Lattice parameter c of YInMoSnS8 (I-4m2) as a function of pressure

This part of the data set records a search for the pressure that brings the lattice parameter c of YInMoSnS8 (I-4m2) to 7.9362 Å, to within 0.0060 Å, using calculations with PET-MAD-S 1.6 in UPET 0.3.1. The settings available for runs are 0, 1.5, 3 and 4.5 GPa, and each run uses exactly one of them.

A first calculation at 0 GPa returns 7.9818 Å. The result up to here was too high. Given that pressure usually shortens the lattice parameters, the appropriate next setting was 3 GPa, and it gave 7.9010 Å. From a straight line through the previous two points, the target should lie at about 1.7 GPa. The run at 1.5 GPa, the closest setting available, returns 7.9401 Å. That result lies close enough to the target of 7.9362 Å, and no further runs were needed.